Target: band gap of Al2Ga6AsP7 (P3m1) equal to 1.605 eV, tolerance 0.007 eV. Variable: biaxial strain in the (0001) plane. Method: r2SCAN. Program: VASP 6.6.1. Runs are available only at the following settings: 0, +0.75, +1.5 and +2.25 %.

The initial calculation at +1.5 % yields 1.475 eV. This is below the target. One run does not show in which direction to move, so a second run is made at 0 %. It gives 1.607 eV. The search is terminated: the tolerance is satisfied after two runs. Between the calculated points, 1.605 eV would be reached near +0.023 %, as obtained by interpolation.